To identify which of 10 films with (10-10) faces has an ionisation energy of 5.317 eV within 0.060 eV, we compute the ionisation energy of individual candidates sequentially with PBEsol in GPAW 26.7.0.

Earlier calculations provide the mean nearest-neighbour distance for every candidate, as summarised in the following table.

\begin{tabular}{lrrr}
\hline
candidate & crystal structure & film & mean nearest-neighbour distance (Å) \\
\hline
CdPb2SeS2(10-10) & P-3m1 & 3.6 Å & 2.5900 \\
BN(10-10) & wurtzite & 4.4 Å & 1.4170 \\
CrPtTe4(10-10) & P-3m1 & 3.4 Å & 2.6253 \\
In3Sb2As(10-10) & – & 12 Å, As at the surface & 2.7140 \\
GaSb(10-10) & wurtzite & 14.9 Å & 2.6236 \\
Zn2TeS(10-10) & – & 7 Å, S at the surface & 2.3586 \\
ZnO(10-10) & wurtzite & 11.2 Å & 1.9169 \\
InP(10-10) & wurtzite & 3.6 Å & 2.4834 \\
GaF3(10-10) & R-3c & 5.7 Å & 1.8271 \\
GeTe(10-10) & NiAs type & 7.4 Å & 2.7801 \\
\hline
\end{tabular}

Among films with (10-10) faces, previous calculations indicate that a larger mean nearest-neighbour distance generally accompanies a lower ionisation energy, and the selection is made accordingly.

1. The initial candidate, CrPtTe4(10-10), returns an ionisation energy of 4.876 eV.
2. The result being too low, the search proceeds to InP(10-10), whose mean nearest-neighbour distance of 2.4834 Å is smaller. It returns 5.303 eV.

This crystal is therefore the one sought, and the search ends after two runs.